Among 11 crystals that contain molybdenum, we look for one with an effective electron mass of 0.41 mₑ within 0.02 mₑ. LDA calculations in VASP handle one candidate after the other. The table below shows the minimum direct gap of each candidate, as found in earlier calculations.

| candidate | structure | minimum direct gap (eV) |
|---|---|---|
| WMoSe2S2 | P-6m2 | 1.25 |
| MoSe2 | R3m | 1.61 |
| MoS2 | R3m | 1.83 |
| WMoS4 | P-6m2 | 1.61 |
| Li2ZrMoO6 | R-3 | 2.37 |
| MoSO6 | P42_12 | 0.41 |
| Sr3Mo2O9 | R-3c | 2.77 |
| MoO3 | Pna2_1 | 1.57 |
| MoAsBr | R3m | 0.79 |
| WMoTe2Se2 | P-6m2 | 0.90 |
| Li2TiMoO6 | R-3 | 1.89 |

Earlier results for crystals that contain molybdenum show that those with a larger minimum direct gap mostly have a larger effective electron mass. This guides the choice among the candidates. WMoSe2S2 comes first and gives an effective electron mass of 0.48 mₑ. That is too high, so the next candidate has a smaller minimum direct gap: WMoTe2Se2, at 0.90 eV. It gives 0.42 mₑ. This crystal reaches the target of 0.41 mₑ within the tolerance, and the search stops.